### Search over pressure for a target lattice parameter b in SnO (Pmn2_1)

Task for SnO (Pmn2_1): tune the pressure until the lattice parameter b hits 5.737 Å, within 0.009 Å. All runs use rVV10 in the unnamed plane-wave code. The only settings we can calculate are 0, 1, 2 and 3 GPa.

At 0 GPa the calculation returns 5.889 Å.

The value so far is too high. Since pressure usually shortens the lattice parameters, the next run moves to 2 GPa, which gives 5.754 Å.

The last step goes the right way but not far enough. We move on to 3 GPa and get 5.708 Å.

Between the neighbouring settings 2 GPa and 3 GPa, the result passes 5.737 Å, but neither run lands within the tolerance. The closest setting is 2 GPa with 5.754 Å. A linear estimate places the target at roughly 2.4 GPa.